To find the biaxial strain in the (001) plane for which the density of MnFe2Ni9 (P4/mmm) is 8.486 g/cm³ (within 0.008 g/cm³), I ran a series of MACE-MPA-0 calculations in MACE 0.3.16. Only -1, -0.5, 0, +0.5 and +1 % can be used as settings.

I started at −0.5 %, which gives 8.584 g/cm³.

I found the value to be too high. As stretching a crystal usually lowers its density, the next setting to try was +0.5 %, and it gave 8.504 g/cm³.

The last step went in the right direction but not far enough, so I continued to +1 %. It gives 8.466 g/cm³.

Since the target of 8.486 g/cm³ lies between the results of the adjacent settings +0.5 % and +1 %, and neither is within the tolerance, the search stops here without a match. I take +0.5 % as the closest setting (8.504 g/cm³). A linear estimate puts the target at about +0.74 %.